## Finding the share of Cu replaced by Ag that gives CdCu2GeTe4 (Fmm2) a set lattice parameter c

For CdCu2GeTe4 (Fmm2), we search for the share of Cu replaced by Ag that brings the lattice parameter c to 12.0305 Å. A result within 0.0100 Å counts as a match. The method is PBEsol, and the program is VASP. Only the following settings are possible for the runs: 0, 25, 50, 75 and 100 %.

We start at 75 %. The result is 12.3004 Å. The result is too high. One run is not enough to show the direction. So we also run at 100 %, which gives 12.5158 Å. A straight line through the last two runs reaches the target at about 44 %. The nearest setting we can use is 50 %. It gives 12.0569 Å. The last change was in the right direction. It was not enough, so we go on to 25 %. This gives 11.9968 Å. The search ends without a match. The target is 12.0305 Å. The results for 25 % and 50 % lie on either side of it, but neither is close enough. The best is 50 %, which gave 12.0569 Å. Linear interpolation puts the target at about 39 %.